## Tuning Li2Mg (cubic Laves) to a target volume per atom by way of the biaxial strain in the (001) plane

Goal: find the biaxial strain in the (001) plane at which the volume per atom of Li2Mg (cubic Laves) reaches 19.3 Å³, within 0.1 Å³. Calculations with PBEsol in VASP answer this. Calculations are available at -1, 0, +1 and +2 % and at no other settings.

A first calculation at 0 % yields 19.6 Å³. Stretching a crystal usually gives it more volume. With the current value too high, that points to -1 %, which gives 19.3 Å³. This is within the tolerance, so the search ends.